Using GPAW with PBEsol, runs at several settings were made to find the share of As replaced by Sb at which the volume per atom of InAs (zinc blende) is 34.4 Å³, within 0.3 Å³. Only the settings 0, 25, 50, 75 and 100 % were available for the runs.

At 75 %, the first calculation gives 32.7 Å³.

This is too low, and one run alone does not show which way to go, so a second run was made at 50 %, which gives 31.1 Å³.

The last step went in the wrong direction, so the next run was made on the other side at 100 %, which gives 34.3 Å³.

Since this result lies within the tolerance, the search was complete after three runs.

Every run described in this section appears in the table below, ordered from first to last.

| share replaced (%) | volume per atom (Å³) |
|---|---|
| 75 | 32.7 |
| 50 | 31.1 |
| 100 | 34.3 |